The task is to find the pressure at which the linear thermal expansion coefficient at 300 K of ZnCO3 (R-3c) reaches 8.5 ×10⁻⁶/K, within 0.2 ×10⁻⁶/K. PBEsol calculations in Quantum ESPRESSO provide the answer. The setup permits calculations at 0, 2.5, 5 and 10 GPa and at no other settings.

At 0 GPa, the first run yields 11.0 ×10⁻⁶/K. The search opens at the extreme end of the range, and the result there is too high. That leaves settings on one side only. We run 5 GPa next and obtain 8.6 ×10⁻⁶/K. This lies within the tolerance around the target of 8.5 ×10⁻⁶/K, so the search stops after two runs.